Among 15 crystals that contain chromium, we look for a density of 4.84 g/cm³ within 0.40 g/cm³, computing each candidate with r2SCAN+rVV10 in the unnamed plane-wave code.

The candidates and their known mean atomic mass are:

```
candidate	mean atomic mass (u)
NbCrW2N4 (P3m1)	71.1
CrBr2 (C2/m)	70.6
Cr2Al (I4/mmm)	43.7
Rb3Cr2Cl9 (P6_3/mmc)	48.5
Mn3Cr3Ir2 (P-6m2)	88.2
VCrTe4 (P-3m1)	102.2
V2CrRh5 (Amm2)	83.6
CrW2MoO12 (Cm)	44.2
ZnCr2S4 (spinel)	42.5
Cr2SiGeS6 (R3)	39.7
Cr2SiGeSe6 (R3)	67.9
CrReS6 (P4/m)	53.8
CaCrO4 (I4_1/amd)	26.0
Cr2N (P-31m)	39.3
CrN (I4/mmm)	33.0
```

The choice follows a trend seen in earlier results for crystals that contain chromium. Those with a higher mean atomic mass mostly also have a higher density.

The first candidate is Cr2SiGeS6, and its density comes out as 3.44 g/cm³. The result lies below the target. We move to a higher mean atomic mass and choose Rb3Cr2Cl9 (48.5 u), which yields 3.12 g/cm³. The result for Rb3Cr2Cl9 moves away from the target, against the rule of thumb. The mean atomic mass is not all that counts. We continue the search. Since the result is too low, we go to a higher mean atomic mass: Cr2SiGeSe6, at 67.9 u, gives 5.06 g/cm³. The result lies within the tolerance. We take this crystal as the answer and end the search.